This workflow looks for the biaxial strain in the (100) plane that brings the mean nearest-neighbour distance of Hf3Ni2Si3 (Cmcm) to 2.4508 Å, allowing a deviation of 0.0010 Å, and answers the question with PBEsol calculations in VASP 6.6.1. Runs are possible only at the following settings: 0, +1.2, +2.4 and +3.6 %.

A first calculation at 0 % yields 2.4328 Å. It is known that stretching a crystal usually moves its atoms apart. With the value so far too low, the workflow continues on the side this indicates and calculates +2.4 %, which yields 2.4507 Å. The value is close enough to the target, and the workflow ends the search at this point.